# Tuning the band gap of AlCuO2 (P6_3/mmc) through the biaxial strain in the (10-10) plane

The question was at which biaxial strain in the (10-10) plane the band gap of AlCuO2 (P6_3/mmc) reached 2.10 eV, within 0.02 eV. We answered it with MGGAC calculations in VASP. We did not relax the structures here. That had been done earlier with HSE06. We could run the calculations at -0.8, 0, +0.8 and +1.6 % and at no other settings.

The first run was at -0.8 %. It gave 2.39 eV.
The first run sat at the edge of the available settings, and its value came out too high. That left one side to search. 0 % came next and gave 2.29 eV.
A straight line through the last two runs reached the target at about +1.52 %. The nearest available setting was +1.6 %. It gave 2.09 eV.
This lay within the tolerance of the target, so we stopped.